**The density of crystals that contain zirconium and the search for a target value**

Among 10 crystals that contain zirconium, we look for one whose density comes to 4.85 g/cm³, with a tolerance of 0.20 g/cm³. We compute the density candidate by candidate, using MACE-MPA-0 in MACE 0.3.16. We already know the mean atomic mass of all candidates, as the following table shows.

| candidate | mean atomic mass (u) |
|---|---|
| Zr4Hf3In (Pmm2) | 126.90 |
| BaSrZrHfO6 (I-4) | 59.07 |
| ZrNiRuSi2 (I-4m2) | 61.43 |
| SrZr2PbO6 (Cmmm) | 57.33 |
| ZrHfSn2O8 (Pmmm) | 52.93 |
| ZrTaC2 (P4/mmm) | 74.05 |
| Zr4Al2CO (P-31m) | 55.86 |
| ZrHfNb4C2N4 (C2/m) | 60.12 |
| ZrTiSi2 (Cmmm) | 48.82 |
| ZrHf3C4 (Pm-3m) | 84.34 |

The choice follows a trend from earlier results. In crystals that contain zirconium, the density is mostly higher when the mean atomic mass is higher.

For the first candidate, BaSrZrHfO6, we obtain 6.69 g/cm³. With the result above the target, we turn to a lower mean atomic mass. The candidate ZrHfSn2O8 has a mean atomic mass of 52.93 u and gives 6.84 g/cm³. The rule of thumb fails for ZrHfSn2O8, whose result lies further from the target. Clearly the mean atomic mass does not tell the whole story, and the search goes on. Since the last value is too high, the next candidate is ZrTiSi2, with a lower mean atomic mass of 48.82 u. We obtain 4.95 g/cm³. This matches 4.85 g/cm³ within the tolerance, so the search ends here after three runs.